Searching among crystals of four elements for a target effective electron mass

The aim here is to identify, among 11 crystals of four elements, a crystal whose effective electron mass equals 0.605 mₑ within 0.020 mₑ. Candidates are calculated one after another with PBEsol in Quantum ESPRESSO. The structures used here are those obtained from a previous relaxation with PBE. Earlier calculations provide the minimum direct gap for every candidate, as given in the following table.

| candidate | structure | minimum direct gap (eV) |
|---|---|---|
| ScInCu2O4 | P-31m | 1.2 |
| YSc2InN4 | I4/mmm | 0.7 |
| YScGaN3 | P3m1 | 1.8 |
| Mg3Cd3Se5S | P3m1 | 1.0 |
| ZrTiPb2O6 | P4mm | 2.4 |
| Li3LaSeC | P3m1 | 1.7 |
| Hf2SiSnO8 | I-4m2 | 3.3 |
| Na2MgC2O6 | R-3 | 4.5 |
| MgHfAl2O6 | R32 | 3.8 |
| Li2TaAsO6 | R3 | 3.0 |
| Sr2TiSnO6 | I4/m | 2.9 |

In earlier results for crystals of four elements, the minimum direct gap and the effective electron mass mostly rise together, those with a larger minimum direct gap having a larger effective electron mass. This serves as a guide to the choice. The first candidate is YScGaN3, for which the effective electron mass comes out as 0.362 mₑ. This result is too low, so a crystal with a larger minimum direct gap is taken next: Sr2TiSnO6, with a minimum direct gap of 2.9 eV. It gives 0.599 mₑ. The result matches the target of 0.605 mₑ, so this crystal is the one sought.